The question here is which of 13 crystals of space group P3_121 has a band gap of 1.2 eV, within 0.3 eV. The band gap is calculated with HSE06@PBE in GPAW, for one candidate at a time. All structures had first been relaxed with PBEsol, and the present calculations were carried out on these relaxed structures.

Each candidate's mean atomic mass is known beforehand, as the following table shows.

```
candidate,mean atomic mass (u)
AlBiO4,50.0
SiSe2,62.0
AlNO4,17.5
CO2,14.7
B2O3,13.9
Ga2O3,37.5
InSbO4,50.1
BPO4,17.6
AlPO4,20.3
SiO2,20.0
AlAsO4,27.7
Al2O3,20.4
HgSe,139.8
```

Earlier results for crystals of space group P3_121 show that those with a higher mean atomic mass mostly have a smaller band gap. This guides the choice among the candidates.

The search starts with AlBiO4, and the result is 2.8 eV. As the last result is too high, we move to SiSe2, whose mean atomic mass is higher at 62.0 u, and obtain 2.3 eV. The value is above the target, and the next candidate is therefore HgSe, whose mean atomic mass of 139.8 u is higher. Its result is 1.0 eV. The value lies within the tolerance, so this is the crystal the search was meant to find.